Using GPAW with HSE06@PBE, we search for the pressure at which RbF (rock salt) reaches a band gap of 7.965 eV, within 0.020 eV. These calculations start from structures that had been relaxed with PBEsol, not with the method used for the values themselves. Calculations are available only at the following settings: 0, 1, 2 and 3 GPa.

The first run, at 0 GPa, gives 7.825 eV.

Since the first run already sat at one end of the range of settings and its value was too low, the remaining candidates all lie on one side of it. Of these, 2 GPa comes next, and it gives 8.058 eV.

If we draw a straight line through the last two results, it meets the target near 1.2 GPa. We run at 1 GPa, the closest setting available, and obtain 7.954 eV.

That is close enough to 7.965 eV, and the search stops after three runs.